This search determines the biaxial strain in the (001) plane that gives ZnTe (zinc blende) a density of 5.60 g/cm³ within 0.01 g/cm³. Each run is an r2SCAN calculation in VASP 6.6.1. Results can be obtained for 0, +1, +2 and +3 %, and for no setting in between or beyond.

The initial run is at +1 %. It gives 5.56 g/cm³.
The value so far is too low. Since stretching a crystal usually lowers its density, the next setting is 0 %, which gives 5.60 g/cm³.
This meets the target within the tolerance. The search ends after two runs.